**Target transverse speed of sound for CaSe (rock salt): search over share of Ca replaced by Pb**

The aim is to find the share of Ca replaced by Pb at which CaSe (rock salt) has a transverse speed of sound of 2.51 km/s, to within 0.05 km/s. Calculations use PBEsol in VASP. Runs are possible only at 0, 25, 50, 75 and 100 %, so the answer is limited to these settings.

At 75 %, the first result is 2.01 km/s. The first value is too low, and one point gives no direction. The run at 25 % returns 2.49 km/s. This is within the tolerance, so the search stops here.